## Which of the crystals that contain tin meets the minimum direct gap requirement

Among 11 crystals that contain tin, we look for one whose minimum direct gap equals 0.744 eV within 0.030 eV. Quantum ESPRESSO 7.5 calculates the minimum direct gap at the LDA level for one candidate at a time. We relax all structures with PBE+D3(BJ) before these calculations.

Each candidate's mean atomic mass is already known and appears below.

| candidate | structure | mean atomic mass (u) |
|---|---|---|
| Ti3SnN4Cl4 | Cmm2 | 38.3 |
| Sn3Se5S | P3m1 | 87.0 |
| SnSeS | P2/m | 76.6 |
| PtSnS4 | C2/m | 73.7 |
| CdSnO2 | P2_1/m | 65.8 |
| HfSn4S10 | P-3m1 | 64.9 |
| MgSnO2 | Imma | 43.8 |
| PtSnSeS3 | Pm | 81.5 |
| Hf3SnSe5S3 | P3m1 | 95.4 |
| ZrSnSe2S2 | P3m1 | 72.0 |
| Hf2Sn2SeS7 | P3m1 | 74.8 |

Among crystals that contain tin, those with a higher mean atomic mass mostly have a smaller minimum direct gap, according to earlier results. We use this to choose the next candidate.

Starting with Sn3Se5S, we obtain 0.649 eV.

That is too low, so the next candidate has a lower mean atomic mass: PtSnSeS3, at 81.5 u. It gives 0.743 eV.

That result matches the target within the tolerance, and this crystal is the one the search looks for.